### Identification of a crystal with a given elastic constant C33 among crystals that contain molybdenum

Calculations with PET-OMAD-S in UPET are made, one candidate after another, to find which of 14 crystals that contain molybdenum reaches an elastic constant C33 of 687.4 GPa within 20.0 GPa. The table below gives, for each candidate, the volume per atom obtained in earlier calculations.

```
candidate	structure	volume per atom (Å³)
TaNbMo2	P4/mmm	16.3
TiMo3CN3	P3m1	9.8
MoN2	P6_3/mmc	9.3
LiMoSe2	R-3m	17.0
HfMoN2	P-3m1	10.7
YMo4N5	P4/mmm	17.7
CrMoO6	P4/mmm	12.6
MoPbO4	I4_1/a	14.7
HfMoAsC	P3m1	14.1
W3Mo5N8	P-3m1	9.9
TiMoSiGe	P-6m2	15.2
HfTiMoN3	P3m1	10.2
HfTi2Mo3N6	P3m1	10.0
PtWMo2	P4/mmm	15.2
```

Within crystals that contain molybdenum, earlier calculations show that a lower elastic constant C33 mostly accompanies a larger volume per atom. Candidates are chosen with this in mind. The search begins with YMo4N5. Its elastic constant C33 is calculated to be 232.1 GPa. This is too low, so a crystal with a smaller volume per atom is taken next: HfMoN2, whose volume per atom is 10.7 Å³. It gives 594.0 GPa. Since the value is too low, TiMo3CN3 is calculated next, its volume per atom (9.8 Å³) being smaller. The result is 676.1 GPa. This crystal is the one sought, and the search concludes after three runs.